Finding the pressure that gives HfSiO4 (I4_1/amd) a chosen band gap

For HfSiO4 (I4_1/amd), I searched for the pressure that gives a band gap of 5.53 eV within 0.01 eV, using calculations with PBEsol in Quantum ESPRESSO. My calculations are limited to the settings 0, 3, 6 and 12 GPa.

The first calculation was at 0 GPa, and the result was 5.46 eV.

I began with the extreme setting, but the value it gave was too low. All remaining settings lay on one side of it. With 3 GPa I obtained 5.53 eV.

That is close enough to the target of 5.53 eV, and the search ended after two runs.